Our task is to find the shear strain between [010] and [001] that brings the mean nearest-neighbour distance of Ti3NbSi3Ge (Pm) to 2.52 Å, within 0.01 Å. Each trial is a calculation with PBEsol, run in Quantum ESPRESSO. Runs can only be made at 0, +1.5, +3 and +4.5 %.

We start at 0 %. The result is 2.58 Å.

The first setting tried was the outermost one available. The value it produced was too high. Only one direction is left open. The next run uses +3 % and returns 2.54 Å.

Following the straight line through the last two runs leads to about +4.5 %. So the next run is at +4.5 %, which yields 2.52 Å.

This meets the target of 2.52 Å within the tolerance. The search took three runs.